The search covers 13 crystals of space group I-4m2, with a target formation energy of -0.1072 eV/atom and a tolerance of 0.0200 eV/atom. The formation energy of one candidate at a time is calculated with WC in GPAW 26.7.0. The table lists the volume per atom of the candidates, as obtained in earlier calculations.

| candidate | volume per atom (Å³) |
|---|---|
| Cd2HgTe2Se | 32.1 |
| AlIn2Sb2As | 30.4 |
| In2AgAsSe2 | 27.6 |
| Ga3Sb2P | 25.7 |
| In3Sb2P | 31.1 |
| Al3SbP2 | 23.1 |
| AlB2AsP2 | 15.0 |
| SrCu4PbO4 | 14.5 |
| In3Sb2As | 32.2 |
| CeGa3Pt | 18.6 |
| Zn2HgTe2Se | 28.0 |
| AlIn2Sb2P | 29.3 |
| Al3Sb2P | 25.9 |

Among crystals of space group I-4m2, those with a larger volume per atom have mostly had a higher formation energy in earlier results, and the search uses this as a guide.

The search starts with Zn2HgTe2Se, which gives -0.3681 eV/atom. With the result too low, the search turns to a larger volume per atom. In3Sb2As, with 32.2 Å³, gives -0.1026 eV/atom. This lies inside the tolerance, which identifies this crystal as the one sought.